At which strain along [100] under uniaxial stress does the uniaxial stress of ZrO2 (Pca2_1) reach -7.5 GPa, within 0.7 GPa? Calculations with PBEsol in SIESTA 5.4.2 should answer this. The available settings are -2.4, -1.2, +1.2 and +2.4 %, and no others.

The first run, at +2.4 %, gives 6.7 GPa.

The value so far is too high. Since more stretching needs more tensile stress, the next setting to try is +1.2 %. It gives 3.5 GPa.

Drawing a straight line through the last two results gives roughly -2.9 %. The nearest setting we can use is -2.4 %, and it gives -7.6 GPa.

Good enough. The search is finished.